Which share of In replaced by Al gives In8Te2Se3S3 (P3m1) the right density

At which share of In replaced by Al does In8Te2Se3S3 (P3m1) reach a density of 5.12 g/cm³, within 0.07 g/cm³? We answer that by running PBE+D3(BJ) calculations in the unnamed plane-wave code. We can only run it at 0, 12.5, 50, 75 and 100 %, so those are the settings to pick from.

Starting at 50 %, we get 4.47 g/cm³. We're under the target. To see which way things go, we try 0 %, and that gives 5.31 g/cm³. If you draw a straight line through the last two points, it reaches the target near 11 %. So we go to 12.5 %, the closest available, and get 5.13 g/cm³. That's within the tolerance of the target, so we can stop here.